### Searching among crystals that contain iron for a crystal with a chosen volume per atom

Among 10 crystals that contain iron, one with a volume per atom of 13.98 Å³ within 0.10 Å³ is sought. The calculations use TM in VASP 6.6.1, one candidate at a time.

Known values of mean atomic mass for the candidates are collected below.

```
candidate   structure  mean atomic mass (u)
Fe2CoSn         F-43m                    72
Fe2IrSn         F-43m                   106
FeSi2        fluorite                    37
Ba2FePbO6       Fm-3m                    63
FePd3      Cu3Au type                    94
Fe2NiSn         F-43m                    72
Fe2RuSn         F-43m                    83
Fe2PtSn         F-43m                   106
MnFe           P4/mmm                    55
AlFe3           Fm-3m                    49
```

In earlier results for crystals that contain iron, mean atomic mass and volume per atom mostly rise together: a higher mean atomic mass goes with a larger volume per atom. This guides the choice.

Starting with FeSi2, the calculation gives 12.63 Å³. The value lies below the target. A candidate with a higher mean atomic mass is needed. Ba2FePbO6, at 63 u, gives 13.97 Å³. With this result the crystal that was looked for has been found.